Finding the pressure that gives Al4C3 (R-3m) the wanted effective hole mass

At which pressure does the effective hole mass of Al4C3 (R-3m) come to 0.765 mₑ, within 0.004 mₑ? Calculations with r2SCAN in VASP 6.6.1 answer this. Before these calculations, the structures had been relaxed with another method, PBEsol. You may choose from 0, 5, 10, 15 and 20 GPa, and no other settings are possible.

A first calculation at 20 GPa yields 0.825 mₑ.

Since the starting setting was an extreme one and its result came out too high, the search can only move in one direction. Trying 10 GPa gives 0.786 mₑ.

Taking a straight line through the last two points, the target falls at about 4.6 GPa. Running at the nearest setting, 5 GPa, gives 0.764 mₑ.

That is close enough to 0.765 mₑ to lie within the tolerance, so the search stops after three runs.